### Finding the biaxial strain in the (0001) plane that gives ZnCuS2 (P3m1) a chosen density

The biaxial strain in the (0001) plane is adjusted until the density of ZnCuS2 (P3m1) lies within 0.01 g/cm³ of 4.44 g/cm³. Each run uses PBEsol as implemented in VASP. Each calculation must use one of the settings 0, +1, +2 and +3 %. Settings outside this list are not available.

At +2 %, the result is 4.33 g/cm³. It is known that stretching a crystal usually lowers its density. With the current value too low, this fixes the side on which the next setting lies. The run at +1 % gave 4.39 g/cm³. A linear estimate from the last two results points to about +0.2 %. The run at 0 %, the closest available setting, gives 4.44 g/cm³. The target was 4.44 g/cm³, and this result lies within the tolerance. The search therefore ends.